**Adjusting the minimum optical phonon frequency of SnO2 (rutile) by varying the biaxial strain in the (001) plane**

Our question concerns SnO2 (rutile): for which biaxial strain in the (001) plane is its minimum optical phonon frequency equal to 120 cm⁻¹, within a tolerance of 2 cm⁻¹? We answer it by calculation, using VASP 6.6.1 with PBE. The calculations can be carried out only at the following settings: -1, 0, +1 and +2 %.

The first run, at 0 %, gives 109 cm⁻¹. This is too low. Since a single run does not tell us in which direction to go, we make a second run at -1 %, which gives 101 cm⁻¹. The last two runs define a straight line, which crosses the target at approximately +1.4 %. At the nearest available setting, +1 %, we obtain 116 cm⁻¹. If we draw a straight line through the last two runs, it meets the target at roughly +1.5 %. We therefore take the nearest available setting, +2 %, and obtain 126 cm⁻¹. The search ends without a setting that meets the tolerance. The target of 120 cm⁻¹ lies between the results for +1 % and +2 %, which are neighbouring settings, but neither result is close enough. The closer of the two is +1 %, with 116 cm⁻¹. A straight line between the two results reaches the target at about +1.4 %.